## Finding the right strain along [1-100] under uniaxial stress for the transverse strain of SnSe2 (CdI2 type)

This search looks for the strain along [1-100] under uniaxial stress that gives SnSe2 (CdI2 type) a transverse strain of −1.0 %, within 0.1 %. Each run is a calculation with PBE+D3(BJ) in VASP 6.6.1. The calculations could be run only at -3, -1.5, +1.5 and +3 %.

The first run, at −1.5 %, gives 0.5 %. The value stands too high at this point. Because a crystal that is stretched in one direction usually shrinks across it, the right move is clear. The search goes to +3 %. There it finds −1.0 %. It lies within the tolerance of the target. No further run is needed.